Finding the pressure at which GaInSb2 (R3m) reaches a target maximum zone-centre phonon frequency without LO shift

Using VASP with PBEsol, the search determines the pressure at which the maximum zone-centre phonon frequency without LO shift of GaInSb2 (R3m) equals 215.9 cm⁻¹, within a tolerance of 2.0 cm⁻¹. The available settings are 0, 2, 4 and 8 GPa, and runs at any other setting are not possible.

At 4 GPa, the starting point, the result is 226.2 cm⁻¹.

This is too high, and a single run does not show which way the setting should move, so a second run follows at 2 GPa. It gives 217.2 cm⁻¹.

This result lies within the tolerance around the target of 215.9 cm⁻¹, so the search stops here after two runs.